### Finding the pressure that gives TaC (rock salt) the wanted volume per atom

The question is at which pressure the volume per atom of TaC (rock salt) comes to 10.93 Å³, within 0.02 Å³. It is settled by PET-OMAD-S calculations run in UPET 0.3.1. Runs are possible only at 0, 5, 10 and 15 GPa.

Run one is at 15 GPa and gives 10.46 Å³. Pressure lowers the volume per atom. With the current value too low, that points to 5 GPa, which gives 10.77 Å³. A linear estimate from the last two runs points to about -0.2 GPa. The closest available setting, 0 GPa, gives 10.94 Å³. Target reached within the tolerance after three runs, so no further runs are needed.

All runs above, in order of execution:

```json
[
  {"pressure (GPa)": 15, "volume per atom (Å³)": 10.46},
  {"pressure (GPa)": 5, "volume per atom (Å³)": 10.77},
  {"pressure (GPa)": 0, "volume per atom (Å³)": 10.94}
]
```